Which of the 12 crystals that contain gallium has a band gap of 1.07 eV, within 0.07 eV? To answer this, candidates were calculated one after another with rev-vdW-DF2 in CP2K. Structural relaxation had been performed separately, using PBE+D3(BJ), before the properties were calculated. The candidates and their known mean atomic masses are listed in the table below.

<table>
<tr><th>candidate</th><th>mean atomic mass (u)</th></tr>
<tr><td>Ga4SeS3 (P-6m2)</td><td>56.76</td></tr>
<tr><td>AlGa2B3N6 (P-6)</td><td>23.57</td></tr>
<tr><td>Al2Ga3B3N8 (Pmm2)</td><td>25.48</td></tr>
<tr><td>Ga2In2TeSeS2 (P31m)</td><td>79.97</td></tr>
<tr><td>Ga2SeS (P3m1)</td><td>62.62</td></tr>
<tr><td>GaSbTe3 (R3m)</td><td>114.86</td></tr>
<tr><td>Ga2In2TeSeS2 (P3)</td><td>79.97</td></tr>
<tr><td>Ga2In2Se3S (P3m1)</td><td>79.76</td></tr>
<tr><td>Ga3InS4 (P3m1)</td><td>56.53</td></tr>
<tr><td>Ga2Au2Se3S (P3m1)</td><td>100.29</td></tr>
<tr><td>Ga2Ag2Se3S (P3m1)</td><td>78.02</td></tr>
<tr><td>Ga2SeS (R3m)</td><td>62.62</td></tr>
</table>

In previous work on crystals that contain gallium, crystals with a higher mean atomic mass were found for the most part to have a smaller band gap. This observation informed the order in which candidates were examined.

1. We began with Al2Ga3B3N8, for which the band gap was calculated to be 1.86 eV.
2. With the result above the target, the search moved to Ga3InS4, whose mean atomic mass is higher at 56.53 u, and obtained 1.04 eV.

This crystal thus satisfies the target of 1.07 eV and concludes the search.